We ask at which pressure the density of MgZn2O3 (Imm2) reaches 5.114 g/cm³, within 0.020 g/cm³. We answer this with vdW-DF-cx calculations in SIESTA. Calculations are available only at 0, 5, 10 and 15 GPa.

The first run, at 5 GPa, gives 4.818 g/cm³.

The result to date is too low. The next step follows from the fact that pressure raises the density. Setting 15 GPa gives 5.114 g/cm³.

This agrees with the target within the tolerance, and the search ends.